We look for the pressure at which MoC (WC type) has an elastic constant C12 of 245 GPa. A deviation of up to 2 GPa is accepted. Each run is a PBEsol calculation with VASP 6.6.1. Runs can be done at 0, 2.5, 5 and 10 GPa and nowhere else. Any answer has to come from one of these settings.

Starting point: 0 GPa. This gives 224 GPa. The opening run used one end of the settings. Its value is below what we want. Only the settings on one side can help now. With 2.5 GPa, the result is 234 GPa. A straight line through the last two points hits the target near 5.2 GPa. Running at 5 GPa, the closest setting, gives 244 GPa. That is within the tolerance of the target. The search ends here.